**A mean nearest-neighbour distance to order: choosing from crystals of space group P-4m2**

Among 16 crystals of space group P-4m2, I looked for a mean nearest-neighbour distance of 2.17 Å to within 0.02 Å, calculating one candidate at a time with SevenNet-0 in SevenNet.

I started from the known mean atomic mass of each candidate:

\begin{tabular}{lr}
\hline
candidate & mean atomic mass (u) \\
\hline
Al2RuMo5 & 79.35 \\
AlPtMo6 & 99.72 \\
Cu2NF & 40.02 \\
Fe2Co3Cu3 & 59.89 \\
GaAlP2 & 39.66 \\
LaNbO4 & 49.30 \\
Hf3VO8 & 59.53 \\
Li2NbSe2 & 52.95 \\
GaBP2 & 35.62 \\
Zr3HfSe8 & 90.33 \\
CaZnO2 & 34.36 \\
InBP2 & 46.89 \\
LuTaS4 & 80.69 \\
Al2Co2NiCu & 49.01 \\
Mn3Zn2Cr3C2 & 47.56 \\
Al2AsN & 35.72 \\
\hline
\end{tabular}

Earlier results for crystals of space group P-4m2 show that those with a higher mean atomic mass mostly have a larger mean nearest-neighbour distance, and I used this to guide my choice.

1. First up is Zr3HfSe8, with a mean nearest-neighbour distance of 2.77 Å.
2. That is too high, so next comes a crystal with a lower mean atomic mass: Cu2NF, with 40.02 u. It gives 1.95 Å.
3. Drawing a straight line through the last two results, I expect the target near a mean atomic mass of 53.52 u. The closest candidate left is Li2NbSe2, at 52.95 u, which gives 2.60 Å.
4. By a straight line through the last two points, the target should lie at a mean atomic mass near 44.40 u. I chose InBP2 (46.89 u) and got 2.16 Å.

That meets the target of 2.17 Å, so this crystal is the one.